At which pressure does the density of GeN2 (Pa-3) reach 6.944 g/cm³, within 0.020 g/cm³? Calculations with PBEsol in the unnamed plane-wave code answer this. Runs can only be done at 0, 5, 10, 15 and 20 GPa. Nothing in between is available.

We start at 15 GPa and obtain 6.847 g/cm³. The value so far is too low. Since pressure raises the density, the next run moves to 20 GPa, which gives 6.949 g/cm³. This lies within the tolerance, and the search ends.